# Share of P replaced by Sb as a route to a target lattice parameter c in NaMgP (P6_3mc)

At what share of P replaced by Sb does the lattice parameter c of NaMgP (P6_3mc) reach 9.843 Å within 0.010 Å? Runs with MACE-MPA-0 in MACE settle this. Calculations are available only at 0, 25, 50, 75 and 100 %, so the answer must be chosen from these settings.

A first calculation at 50 % yields 9.806 Å. The value is too low so far, and the direction of change is not yet known, so 25 % is tried next. The result is 9.544 Å. The change took the value further from the target, so the next setting, 100 %, lies on the other side. It yields 9.958 Å. A straight line through the two latest results gives about 79 % for the target. The nearest available setting, 75 %, yields 9.868 Å. Between the neighbouring settings 50 % and 75 % the result crosses 9.843 Å, but no available setting lands within the tolerance. The closest is 75 %, at 9.868 Å. A linear estimate puts the crossing at about 65 %.